**Surface energy of VO2 (rutile) as a function of thickness of a film with (100) faces**

For VO2 (rutile), the thickness of a film with (100) faces is varied until the calculated surface energy equals 0.606 J/m² within 0.007 J/m². All runs use PBE in Quantum ESPRESSO. Only the following settings can be evaluated: 4.6, 6.9, 9.2 and 11.5 Å.

At 11.5 Å, the initial run gives 0.464 J/m².

The first run, at the extreme setting, fell short of the target. The search is thus confined to one side, and the next run, at 6.9 Å, gives 0.551 J/m².

The previous step moved toward the target without reaching it. A run further on, at 4.6 Å, yields 0.607 J/m².

With 0.607 J/m² at 4.6 Å, the result lies within the tolerance, and the search is concluded after three runs.